To find a crystal with a substitution energy of 1.531 eV, within 0.200 eV, candidates from a set of 10 point defects in crystals that contain beryllium are calculated one by one. The calculations use SevenNet-0 in SevenNet 0.13.0. The following table collects the distance to the site's neighbours of the candidates, as found in earlier calculations.

```
candidate   crystal structure                      defect  mean distance to neighbours (Å)
MgBe8CdCu2              P-4m2  Au-doped, cell of 48 atoms                             2.67
ZnBe4Pd                 F-43m  In-doped, cell of 24 atoms                             2.69
ZnBe3O4                  Amm2   N-doped, cell of 32 atoms                             1.75
BeCo                CsCl type  Cu-doped, cell of 32 atoms                             2.36
BeCdTeSe                 P3m1  Br-doped, cell of 36 atoms                             2.83
YTaBe2Si2               P-3m1  Lu-doped, cell of 24 atoms                             2.94
BeCd2Te3                 P3m1  Bi-doped, cell of 24 atoms                             2.77
Be3CuO4                  Amm2   N-doped, cell of 32 atoms                             1.72
Be3CdSeS3                P3m1  As-doped, cell of 32 atoms                             2.14
CaBe2Ge2               P4/nmm  Al-doped, cell of 30 atoms                             2.50
```

Within point defects in crystals that contain beryllium, previous results show an opposite trend between the two properties: as the distance to the site's neighbours increases, the substitution energy mostly decreases. The next candidate is chosen with this in mind.

The search begins with Au-doped MgBe8CdCu2, which gives -0.479 eV.

To bring the result up, the search picks a crystal with a smaller distance to the site's neighbours: As-doped Be3CdSeS3 (2.14 Å). It gives 1.924 eV.

Drawing a straight line through the last two points gives a distance to the site's neighbours of roughly 2.23 Å for the target, and the nearest remaining candidate, Cu-doped BeCo (2.36 Å), yields 1.619 eV.

This crystal meets the target of 1.531 eV, which ends the search.